PBEsol calculations in GPAW 26.7.0 are used to find the thickness of a film with (11-20) faces at which AlB2 (P6/mmm) has a surface energy of 2.462 J/m², to within 0.006 J/m². Runs are limited to 4.5, 6, 7.5 and 9 Å.

At 9 Å the calculation gives 2.335 J/m².

With the first run at one end of the range and its value too low, there is only one direction left to search. 6 Å comes next and yields 2.385 J/m².

Not far enough yet. 4.5 Å, further on, yields 2.463 J/m².

This is within the tolerance, so the search ends.